**Crystals of three elements screened for minimum optical phonon frequency**

The question is which of 9 crystals of three elements has a minimum optical phonon frequency of 20.1 cm⁻¹, within 4.0 cm⁻¹. I calculated the minimum optical phonon frequency for one candidate at a time, with PBEsol+D3(BJ) in SIESTA. Earlier calculations give the volume per atom of each candidate. Here they are:

| candidate | structure | volume per atom (Å³) |
|---|---|---|
| MgSnN2 | P3m1 | 14.087 |
| RbLaF4 | R-3m | 18.234 |
| Hg2TeS | P6_3mc | 29.016 |
| Zn2TeS | P6_3mc | 23.134 |
| LaAgF4 | R-3m | 15.614 |
| Ca2MgO3 | P-3m1 | 11.916 |
| Al3Sb2As | I-4m2 | 26.621 |
| Al3P2N | P3m1 | 16.647 |
| Cd2TeS | P6_3mc | 28.423 |

The choice was guided by earlier results for crystals of three elements. In those, a larger volume per atom mostly came with a lower minimum optical phonon frequency.

The first candidate is Al3P2N. Its minimum optical phonon frequency comes out as 82.8 cm⁻¹. The value is too high. Next came Zn2TeS, with a larger volume per atom of 23.134 Å³. That gives 30.5 cm⁻¹. That is too high. So the next candidate has a larger volume per atom: Cd2TeS, at 28.423 Å³. It gives 19.5 cm⁻¹. That matches the target of 20.1 cm⁻¹. The search ends with this crystal, after three runs.